A search of single layers that contain tellurium for a target band gap

Here we search 12 single layers that contain tellurium for one with a band gap of 0.60 eV, accepting a deviation of 0.04 eV. The calculations, made one candidate at a time, use RPBE+D3 in VASP 6.6.1.

The following table gives the mean nearest-neighbour distance for every candidate. These values were obtained in earlier calculations.

| candidate | mean nearest-neighbour distance (Å) |
|---|---|
| LaGaTe3 | 2.833 |
| Bi2Sb2Te3SeS2 | 2.841 |
| As2Te3 | 2.732 |
| Bi2Sb2Te3Se2S | 2.878 |
| BiSbTe3 | 3.079 |
| InBiTe3 | 3.036 |
| Bi2Sb2Te3Se3 | 2.925 |
| BiSbTeSe2 | 2.925 |
| Bi2Sb2Te3S3 | 2.830 |
| SnTe2 | 2.987 |
| BiSbTe2S | 2.997 |
| Bi2Te3 | 3.122 |

Earlier results for single layers that contain tellurium show that those with a larger mean nearest-neighbour distance mostly have a larger band gap. We use this trend to guide our choice.

1. A first calculation is made for Bi2Sb2Te3S3. The result is 0.74 eV.
2. We are above the target, so we look for a smaller mean nearest-neighbour distance. The choice falls on As2Te3, with 2.732 Å, which gives 0.58 eV.

With this result we have found the crystal we were looking for, and no further candidates need to be examined.